Here we search for the biaxial strain in the (001) plane that gives ZrO2 (P4_2/nmc) a minimum direct gap of 3.7 eV, within 0.1 eV, using PBEsol in Quantum ESPRESSO. The choice is limited to 0, +1.2, +2.4 and +3.6 %, the only settings at which runs can be made.

A first run at 0 % gives 4.1 eV. The first result, taken at an end of the range, was too high. That leaves settings on one side only, so we go on with +1.2 %, which yields 3.9 eV. A straight line through the last two runs reaches the target at about +2.4 %. The nearest available setting is +2.4 %, which gives 3.6 eV. The result is within the tolerance, so no more runs are needed. The search took three runs.